Our task is to find the pressure that brings the isotopically pure lattice thermal conductivity at 300 K of AlInSbP (Pmm2) to 16.68 W/(m K), within 0.07 W/(m K). Each trial is a calculation with PBEsol, run in VASP 6.6.1. Only a fixed set of settings can be run: 0, 0.5, 1 and 2 GPa.

The first run, at 0 GPa, gives 17.99 W/(m K). The first setting tried was the outermost one available. The value it produced was too high. Only one direction is left open. The next run uses 1 GPa and returns 17.50 W/(m K).

The last step went the right way but not far enough. The next run goes further, to 2 GPa, and gives 16.64 W/(m K). We are now within the tolerance, and the search is complete.